At which share of Ru replaced by Os does the lattice parameter a of Ru4GeSn3 (R3) come to 7.2877 Å, within 0.0030 Å? We answer this with calculations using PBEsol in Quantum ESPRESSO. We restrict the calculations to the settings 0, 25, 50, 75 and 100 %, since the setup admits no others.

At 75 %, the first calculation yields 7.2798 Å. The result falls short of the target. We test 50 % to learn which way the value moves and get 7.2647 Å. The last step goes the wrong way, so we move to 100 %, on the other side. It gives 7.2929 Å. Neither 75 % nor 100 % gives a result within the tolerance, although the target of 7.2877 Å lies between them and no setting exists in between. The closer of the two is 100 % with 7.2929 Å. Drawing a straight line between both results, we estimate 90 %.